# Which biaxial strain in the (100) plane gives AlIn4P5 (Imm2) the wanted mean nearest-neighbour distance

At which biaxial strain in the (100) plane does the mean nearest-neighbour distance of AlIn4P5 (Imm2) come to 2.489 Å, within 0.002 Å? This was answered with PET-OMat-S calculations in UPET. Runs were possible only at -2.4, -1.6, -0.8 and 0 %.

A first calculation at 0 % returned 2.497 Å. It is known that stretching a crystal usually moves its atoms apart. Because the current value was too high, -1.6 % was chosen next. It gave 2.477 Å. From a straight line through the last two points, the target lay at about -0.64 %. A run at the nearest available setting, -0.8 %, returned 2.488 Å. As this lay within the tolerance, the search stopped here, having used three runs.

The runs were carried out in the following order.

| strain (%) | mean nearest-neighbour distance (Å) |
|---|---|
| 0 | 2.497 |
| -1.6 | 2.477 |
| -0.8 | 2.488 |